This section determines which biaxial strain in the (001) plane brings the mean nearest-neighbour distance of FePS3 (C2/m) to 2.153 Å within 0.001 Å, using rVV10 in the unnamed plane-wave code. Calculations are available only at 0, +0.75, +1.5 and +2.25 %.

At +1.5 %, the starting point, the value is 2.161 Å. It is known that stretching a crystal usually moves its atoms apart. Given a result that is too high, the search continued with 0 %, which gave 2.149 Å. From a linear estimate through the last two points, the target lies at about +0.50 %. The next run therefore uses +0.75 % and gives 2.155 Å. Between 0 % and +0.75 % no further setting is available, and neither of their results lies within the tolerance of the target value. The target, 2.153 Å, would be reached at about +0.50 % on a straight line between them. The closest result is that of +0.75 %, 2.155 Å.